Here's a search for the biaxial strain in the (001) plane at which Sc2SiGeO7 (Cm) has a strain normal to the plane of −0.861 % (tolerance 0.200 %). All runs are r2SCAN+rVV10, done in the unnamed plane-wave code. Runs are limited to -1.6, -0.8, +0.8 and +1.6 %, and no other settings are available.

Starting at −1.6 %, the result is 1.584 %.

The current value is too high, and a crystal that is stretched in a plane usually gets thinner across it. That makes −0.8 % the sensible next step. It gave 0.792 %.

A straight-line fit to the last two runs points to about +0.87 %. The nearest setting is +0.8 %, with a result of −0.800 %.

That's within the tolerance, so the search is done.